Finding the biaxial strain in the (11-20) plane that gives Zr3Al3C5 (P6_3/mmc) a target volume per atom

The question addressed here is what biaxial strain in the (11-20) plane gives Zr3Al3C5 (P6_3/mmc) a volume per atom of 11.69 Å³, to within 0.04 Å³. Each step is a calculation with PBEsol, carried out in VASP. The available settings are limited to -3.6, -2.4, -1.2 and 0 %.

A first calculation at 0 % returns 12.03 Å³.

It is known that stretching a crystal usually gives it more volume. As the value at this point was too high, -2.4 % was chosen next and returned 11.61 Å³.

Since the results at -2.4 % and 0 % bracket the target, the next run is at -1.2 %, which gives 11.81 Å³.

The settings -2.4 % and -1.2 % are adjacent, and their results bracket 11.69 Å³. Neither is close enough, so no setting is accepted. The nearest result is 11.61 Å³, from -2.4 %, and a straight line between the two points crosses the target at about -1.9 %.